Finding the pressure that gives Mg3TeSeS (P3m1) a chosen lattice parameter a

At which pressure does the lattice parameter a of Mg3TeSeS (P3m1) reach 4.188 Å, within 0.003 Å? Calculations with PET-MAD-S 1.6+D3(BJ) in UPET answer this. Runs are possible at 0, 0.5, 1 and 2 GPa, and not at any setting in between.

At 0 GPa, the first run yields 4.218 Å.

It is known that pressure usually shortens the lattice parameters. As the value obtained so far is too high, the search moves to 0.5 GPa, and the result there is 4.203 Å.

Drawing a straight line through the two latest points puts the target at roughly 1.00 GPa. At 1 GPa, the nearest available setting, the result is 4.189 Å.

The result lies within the tolerance, and the search stops here.